## Finding the thickness of a film with (11-20) faces that gives CdHgTeSe (P3m1) a target minimum direct gap

At which thickness of a film with (11-20) faces does the minimum direct gap of CdHgTeSe (P3m1) come to 1.38 eV, within 0.05 eV? Calculations with PBE in GPAW answer this. The data set covers 4.5, 6.8, 9.1 and 11.4 Å and no intermediate settings.

Starting at 11.4 Å gives a value of 0.87 eV. With the first run at an extreme setting and a result below the target, there is no room to go further out. The search continues with 9.1 Å and obtains 1.14 eV. Still short of the target, though in the right direction. Going on to 4.5 Å gives 1.82 eV. The target lies between the results at 4.5 Å and 9.1 Å, so the next run is at 6.8 Å, between the two. It gives 1.36 eV. Since this lies within the tolerance of the target, no further runs are needed.